Using vdW-DF-C09 in SIESTA 5.4.2, the band gap is calculated for candidates from 11 crystals that contain magnesium in turn until one lies within 0.10 eV of 1.38 eV.

The mean atomic mass is already known for every candidate and is listed below.

<table>
<tr><th>candidate</th><th>mean atomic mass (u)</th></tr>
<tr><td>CsKMgSe2 (P-4m2)</td><td>70.85</td></tr>
<tr><td>MgTa3 (Pm-3n)</td><td>141.79</td></tr>
<tr><td>Mg10GaBi (C2)</td><td>43.48</td></tr>
<tr><td>Mg2TeS (P3m1)</td><td>52.07</td></tr>
<tr><td>MgZnCd2Se4 (Cm)</td><td>78.80</td></tr>
<tr><td>Mg2SeS (P3m1)</td><td>39.91</td></tr>
<tr><td>Mg2Si (antifluorite)</td><td>25.56</td></tr>
<tr><td>Mg2AgAu (P4/mmm)</td><td>88.36</td></tr>
<tr><td>Mg4CdS5 (I-4m2)</td><td>36.99</td></tr>
<tr><td>Mg2GeO4 (spinel)</td><td>26.46</td></tr>
<tr><td>MgAlGaO4 (R3m)</td><td>26.43</td></tr>
</table>

The candidates are crystals that contain magnesium. For such crystals that contain magnesium, earlier results link a higher mean atomic mass with a smaller band gap in most cases. The choice relies on this link. The first candidate is MgTa3, with a band gap of 0.00 eV. Since the value is below the target, a crystal with a lower mean atomic mass is chosen next. This is Mg2AgAu (88.36 u), which gives 0.00 eV. To bring the value up, Mg2TeS is calculated next, with a lower mean atomic mass of 52.07 u. It yields 1.63 eV. Fitting a straight line to the last two points gives a target mean atomic mass near 57.64 u. CsKMgSe2, with 70.85 u, is the nearest candidate left and gives 1.51 eV. On a linear estimate, the target corresponds to a mean atomic mass of about 91.20 u. Among the candidates not yet tried, MgZnCd2Se4 is closest with 78.80 u. Its result is 1.11 eV. No remaining candidate has a mean atomic mass between 70.85 u and 78.80 u, which is where the results and the search rule place the wanted crystal. The search therefore ends without a match after five runs. Of the crystals computed, CsKMgSe2 came closest, with 1.51 eV.